Which of these 9 crystals of space group Pm-3m has a shear modulus of 120.6 GPa, within 5.0 GPa? To answer that, the candidates were calculated one at a time with HSE06 in the unnamed plane-wave code. Here is the mean nearest-neighbour distance of each candidate, taken from earlier calculations:

```
candidate,mean nearest-neighbour distance (Å)
HfNb3CN3,2.2173
Y3InO,2.5804
Y3AlO,2.5517
La3InO,2.7487
Ti3AlC,2.2446
ZrV3C4,2.1375
Al8CoNi3,2.4188
Cd3PbS4,2.7967
Y3GaO,2.5364
```

Among crystals of space group Pm-3m, a larger mean nearest-neighbour distance has mostly gone with a lower shear modulus in earlier results. I used that to guide the choice. The search begins with HfNb3CN3. Its shear modulus is 172.1 GPa. The value is too high. Going to a larger mean nearest-neighbour distance leads to Al8CoNi3 at 2.4188 Å, which gives 49.2 GPa. From a linear estimate based on the last two results, a mean nearest-neighbour distance of about 2.3017 Å is needed. Among the remaining crystals Ti3AlC, at 2.2446 Å, is nearest to that. It gives 118.5 GPa. This is close enough to the target of 120.6 GPa, so the search ends here, after three runs.